For TiNbN2 (P4/mmm), at which strain along [100] under uniaxial stress does the transverse strain come to −0.7 % within 0.1 %? This is settled by rVV10 calculations in the unnamed plane-wave code. The set-up allows -2, -1, +1 and +2 % only, so any answer has to come from one of these.

A first calculation at −1 % comes out at 0.3 %. Because a crystal that is stretched in one direction usually shrinks across it, and the current value is too high, +1 % is the setting to try next. It gives −0.3 %.

By a linear estimate the target sits at about +2.3 %, so the next run is at the nearest available setting, +2 %. Result: −0.7 %. That is near enough to −0.7 %. Search finished after three runs.